Screening crystals of space group I2_12_12_1 for effective hole mass

This section identifies which of 14 crystals of space group I2_12_12_1 has an effective hole mass of 0.39 mₑ, within 0.04 mₑ. The effective hole mass is calculated for one candidate at a time with r2SCAN in VASP 6.6.1.

Values of band gap for the candidates, obtained in earlier calculations, are collected in the table below.

```
candidate  band gap (eV)
LaHfNO2             2.87
AlGaSbAs            1.02
CdSiSbAs            0.49
HfSnS4              0.87
MgSnAsP             1.37
MgSnSbP             0.81
CaSiAsP             1.46
ZnSiSbAs            0.68
GaAgSeS             1.22
CuBSeS              1.85
InAgSeS             0.62
ZnSiAsP             1.41
TiSeS               1.31
MgSiSbAs            1.01
```

Earlier results for crystals of space group I2_12_12_1 show that those with a larger band gap mostly have a larger effective hole mass. This trend guides the choice of candidates.

The initial calculation, for CdSiSbAs, yields 0.11 mₑ.

As the result falls short of the target, the next candidate has a larger band gap. This is MgSiSbAs, at 1.01 eV, which gives 0.21 mₑ.

Following a straight line through the two most recent results leads to a band gap near 1.95 eV. The next candidate is therefore CuBSeS, at 1.85 eV, giving 0.66 mₑ.

A straight line through the last two results places the target at a band gap of about 1.35 eV. Of the remaining candidates, MgSnAsP comes closest (1.37 eV) and gives 0.27 mₑ.

The last two results, taken on a straight line, point to a band gap of about 1.52 eV. The closest remaining crystal, CaSiAsP with 1.46 eV, gives 0.37 mₑ.

With its result inside the tolerance, this crystal is the one sought, and no further candidates are examined.